Among 12 crystals that contain oxygen, which reaches an elastic constant C13 of 21.6 GPa to within 4.0 GPa? Calculations with MACE 0.3.16 at the MACE-MPA-0 level, one crystal at a time, decide it.

Earlier calculations give the formation energy of each candidate:

```
candidate,structure,formation energy (eV/atom)
SrNb3O6,R3m,-2.260
Nb2GeO6,R3,-2.387
ScInBi2O6,R-3,-1.998
La2AlRuO6,P4/mmm,-2.781
LuYAl2O6,P4/mmm,-3.322
LaScCu2Te2O2,P4mm,-1.826
La4ZrSi2O12,R-3,-3.316
NaLi3Nb2Sb2O12,R3,-2.192
Li2TlCuO2,I4mm,-1.254
Zn2Cd2Ge3SnO12,R3,-1.617
SrCaZr2O6,P4/mmm,-3.288
Ba3Hf2SnO9,P-3m1,-3.141
```

Earlier results for crystals that contain oxygen show that those with a higher formation energy mostly have a lower elastic constant C13, which guides the choice.

First up is LuYAl2O6: 111.2 GPa. Since the value is too high, we pick Zn2Cd2Ge3SnO12 with its higher formation energy (−1.617 eV/atom) and obtain 20.4 GPa. The search ends with Zn2Cd2Ge3SnO12: 20.4 GPa, after two runs.